The target is a band gap of 2.0 eV within 0.2 eV. Candidates are 11 crystals of three elements, calculated successively with PBE in CP2K. All crystal structures had been relaxed with r2SCAN prior to these calculations.

For guidance, the mean atomic mass of each candidate is listed:

| candidate | structure | mean atomic mass (u) |
|---|---|---|
| Zr3HfSe8 | Amm2 | 90.33 |
| Ta3Nb5N8 | P3m1 | 69.96 |
| ZrAl2O5 | Cmcm | 28.15 |
| ZrPbSe3 | P6_3/mmc | 107.07 |
| LuYO3 | P3m1 | 62.37 |
| MgCdS2 | R-3m | 50.21 |
| Ca3MgTe8 | R-3 | 97.11 |
| Ta3Nb5P8 | P3m1 | 78.45 |
| KHgCl3 | cubic perovskite | 69.21 |
| Ta3NbP4 | C2 | 94.96 |
| LaTaO4 | P-4m2 | 63.98 |

Earlier results show that crystals of three elements with a higher mean atomic mass mostly have a smaller band gap. The selection follows this trend.

For LuYO3, the first candidate, the band gap is 4.2 eV. The result exceeds the target. Next is Ta3NbP4, with a higher mean atomic mass of 94.96 u, which yields 0.0 eV. Joining the last two results by a straight line gives a mean atomic mass of about 79.44 u for the target. Ta3Nb5P8, with 78.45 u, is nearest and gives 0.0 eV. The result falls short of the target. Next is LaTaO4, with a lower mean atomic mass of 63.98 u, which yields 2.1 eV. This is the crystal sought, found after four runs.